Screening films that contain lithium for a target electron affinity

The aim is to find, among 13 films that contain lithium, one with an electron affinity of 4.236 eV, to within 0.100 eV. The electron affinity is calculated with PBE in GPAW, one candidate at a time.

For each candidate, the band gap from earlier calculations is as follows.

```
candidate          crystal structure    film  band gap (eV)
Li2CdSiGe2(11-20)                R3m   4.3 Å           0.45
LiMgH3(11-20)                    R3c   5.0 Å           2.99
LiSbSe2(010)                      Cm   5.7 Å           0.78
CsLiBr2(100)                  P4/nmm   7.8 Å           4.07
LiAlS2(11-20)                    R3m   7.6 Å           2.59
Li2CO3(001)                     C2/c   5.8 Å           5.28
Li2Zn2AsP(11-20)                 R3m   6.2 Å           0.75
Li2S(110)               antifluorite   4.0 Å           3.42
Li2NbBiO6(11-20)                 R-3   5.3 Å           1.00
Li2PdH4(101)                  I4/mmm  11.0 Å           1.78
LiP5(100)                     Pna2_1   5.3 Å           0.66
Li3LaSeC(11-20)                 P3m1   8.1 Å           1.12
Li2MgGe2Sn(11-20)                R3m   4.5 Å           0.37
```

Earlier results for films that contain lithium show that those with a larger band gap mostly have a smaller electron affinity, which guides the choice. First comes Li2CO3(001). Its electron affinity is 0.453 eV. The result falls short, so a smaller band gap is tried: LiSbSe2(010), at 0.78 eV, gives 4.282 eV. Close enough to 4.236 eV, so this crystal is the one looked for.